This entry searches 9 tellurium vacancies for one with a defect formation energy of 2.00 eV, within 0.02 eV. Candidates are calculated one by one with PBE+D3(BJ) in Quantum ESPRESSO. Known outward shift of the neighbours, taken from earlier calculations, per candidate:

<table>
<tr><th>candidate</th><th>crystal structure</th><th>defect</th><th>mean outward shift of neighbours (Å)</th></tr>
<tr><td>BiSb3Te6</td><td>R3m</td><td>Te vacancy (site 2 of 6), cell of 29 atoms</td><td>-0.16</td></tr>
<tr><td>Bi2Te3</td><td>R-3m</td><td>Te vacancy (6-fold site), −2.25% biaxial strain in the (0001) plane, cell of 34 atoms</td><td>-0.16</td></tr>
<tr><td>PbBi4Te7</td><td>P-3m1</td><td>Te vacancy (site 3 of 4), cell of 35 atoms</td><td>-0.21</td></tr>
<tr><td>Te</td><td>P3_121</td><td>Te vacancy, cell of 26 atoms</td><td>-0.22</td></tr>
<tr><td>AlCuSb2Te5</td><td>P3m1</td><td>Te vacancy (site 1 of 5), cell of 35 atoms</td><td>0.13</td></tr>
<tr><td>GaIn3Te2Se2</td><td>P3m1</td><td>Te vacancy (site 1 of 2), cell of 31 atoms</td><td>-0.36</td></tr>
<tr><td>BiSbTe3</td><td>R-3m</td><td>Te vacancy (next to 6 Sb), cell of 29 atoms</td><td>-0.12</td></tr>
<tr><td>Bi3SbTe6</td><td>R3m</td><td>Te vacancy (site 4 of 6), cell of 29 atoms</td><td>-0.22</td></tr>
<tr><td>Bi5SbTe5Se</td><td>P3m1</td><td>Te vacancy (site 1 of 5), cell of 35 atoms</td><td>-0.12</td></tr>
</table>

For tellurium vacancies, outward shift of the neighbours and defect formation energy mostly rise together: a larger outward shift of the neighbours, a higher defect formation energy. This guides which candidate comes next.

Starting with the Te vacancy in Bi2Te3 gives a defect formation energy of 1.52 eV.

Too low, so the search moves to a larger outward shift of the neighbours. The Te vacancy in AlCuSb2Te5 has 0.13 Å and gives 2.46 eV.

That is too high. So the next candidate has a smaller outward shift of the neighbours: the Te vacancy in BiSbTe3, with -0.12 Å. It gives 1.99 eV.

This crystal meets the target. Done.